The task is to find, among 11 crystals that contain indium, a crystal whose band gap is 1.825 eV within 0.100 eV. The calculations use PBE in FLEUR. They are done one candidate at a time. Before these calculations, all structures had been relaxed with LDA. The mean atomic mass is available for all candidates:

| candidate | structure | mean atomic mass (u) |
|---|---|---|
| TiInNi | Amm2 | 73.79 |
| La2GaInO6 | P4/mmm | 55.84 |
| Al2InN3 | P3m1 | 35.13 |
| ScAlGaInO6 | R3 | 35.25 |
| InN | rock salt | 64.41 |
| AgInTe2 | I-42d | 119.47 |
| InPtPb | Imma | 172.37 |
| InSb | wurtzite | 118.29 |
| In3Ir | P4_2/mnm | 134.17 |
| In3Ag2Au | Amm2 | 126.19 |
| Ga3InO6 | R3 | 42.00 |

The trend holds within crystals that contain indium. Earlier results link a higher mean atomic mass to a smaller band gap in most cases. So the mean atomic mass guides the choice.

The first candidate is ScAlGaInO6. Its band gap comes out as 3.409 eV.

Above the target, so we move to a higher mean atomic mass. InSb (118.29 u) yields 0.000 eV.

Linear estimate from the last two results: mean atomic mass about 73.83 u. Closest remaining candidate TiInNi (73.79 u) gives 0.000 eV.

Below the target, so we move to a lower mean atomic mass. Ga3InO6 (42.00 u) yields 2.445 eV.

The linear estimate from the last two results is a mean atomic mass of about 50.06 u. Among the remaining candidates, La2GaInO6 is nearest, with 55.84 u. The result is 1.784 eV.

That crystal meets the target of 1.825 eV. The search ends after five runs.